### Finding a wanted substitution energy among selenium-doped crystals

We search 13 selenium-doped crystals for one with a substitution energy of 4.43 eV, within 0.20 eV. Each candidate is calculated in turn with PBEsol in the unnamed code. The table below lists the distance to the site's neighbours of each candidate, taken from earlier calculations.

```
candidate   crystal structure                      defect  mean distance to neighbours (Å)
CaCdBiF                P4/nmm  Se-doped, cell of 32 atoms                            2.983
ZnO                  wurtzite  Se-doped, cell of 36 atoms                            2.250
FeAsS                  P2_1/c  Se-doped, cell of 36 atoms                            2.374
AlIn3BiAs3               Amm2  Se-doped, cell of 32 atoms                            2.686
ScVO4                I4_1/amd  Se-doped, cell of 36 atoms                            2.189
Ga6PN5                     Cm  Se-doped, cell of 24 atoms                            2.400
ZnWO4                    P2/c  Se-doped, cell of 24 atoms                            2.351
MnHg2S3                 I-4m2  Se-doped, cell of 24 atoms                            2.553
MgPt5P                 P4/mmm  Se-doped, cell of 28 atoms                            2.494
Zn2PN3                 Cmc2_1  Se-doped, cell of 36 atoms                            2.308
CN                       Pnnm  Se-doped, cell of 64 atoms                            1.920
BiFeO3                    R3c  Se-doped, cell of 40 atoms                            2.079
TaCu3Te4                P-43m  Se-doped, cell of 32 atoms                            2.440
```

Among selenium-doped crystals, a larger distance to the site's neighbours has in earlier results mostly gone with a lower substitution energy, and we use this to pick the next candidate.

For Se-doped MnHg2S3, the first candidate, the substitution energy is 0.23 eV. Since the value is too low, we move to Se-doped ScVO4, which has a smaller distance to the site's neighbours (2.189 Å). The result is 4.74 eV. A linear estimate from the last two results places the target near a distance to the site's neighbours of 2.214 Å. The closest remaining candidate is Se-doped ZnO, with 2.250 Å. It gives 4.34 eV. The search ends here, since this crystal is the one sought.